The aim is to find the biaxial strain in the (001) plane at which TiZn (CsCl type) has an in-plane stress of 0.32 GPa, to within 0.06 GPa. Runs are made with PET-MAD-S 1.6 in UPET. Only the following settings can be run: -1.6, -0.8, +0.8 and +1.6 %.

Run 1 is at −1.6 %. It gives −0.34 GPa.

The value so far is too low. Since more stretching needs more tensile stress, the next setting should lie on the side that corrects this, so the next run uses +0.8 %. It gives 0.34 GPa.

The result falls within the tolerance. No further runs are needed.